The runs below seek the biaxial strain in the (001) plane at which LiI (rock salt) has a minimum direct gap of 4.33 eV, within 0.01 eV. All of them were carried out with PBEsol in PySCF 2.15.1. Calculations in this data set can be run only at -3, -2, -1 and 0 %, and no intermediate settings are available.

Starting at 0 %, the value obtained is 4.27 eV. The search began at one end of the settings, where the result turned out too low. Only one direction was left open after that, and the following run, at -1 %, gave 4.30 eV.

Drawing a straight line through the two most recent results puts the target at about -2.0 %. The closest setting that can be used is -2 %, which gives 4.33 eV. As this lies within the tolerance of the target, the search ended at this point.